The aim is to identify, among 9 crystals that contain molybdenum, one with a formation energy of −1.0490 eV/atom within 0.0200 eV/atom. The candidates are calculated one after the other with PBE+D3(BJ) in the unnamed code. From earlier calculations, the volume per atom is known for each of the candidates. The table below gives these values.

| candidate | structure | volume per atom (Å³) |
|---|---|---|
| NbWMo2S8 | Cm | 17.6 |
| WMo3Se2S6 | Pm | 18.0 |
| HfWMo2Se3S5 | Pm | 19.1 |
| WMo2Te3Se3 | Cm | 21.8 |
| Mo2Te2SeS | P3m1 | 21.0 |
| PtMoS4 | P2/m | 17.9 |
| MoSnTe4 | P2_1/m | 26.8 |
| Re2Mo2Te3Se2S3 | Cm | 20.1 |
| VMo3Se2S6 | Pm | 17.6 |

The choice is guided by a trend seen in earlier results for crystals that contain molybdenum: among them, a larger volume per atom mostly goes with a higher formation energy.

The first candidate is MoSnTe4, for which a formation energy of −0.0762 eV/atom is obtained.

To lower the result, a crystal with a smaller volume per atom is required, and PtMoS4, with 17.9 Å³, is selected. It gives −0.4359 eV/atom.

The value is too high. The next candidate is therefore NbWMo2S8, whose volume per atom is smaller, at 17.6 Å³, and for which −1.0369 eV/atom is obtained.

The result lies within the tolerance of the target, so this is the crystal that was looked for, and the search is concluded after three runs.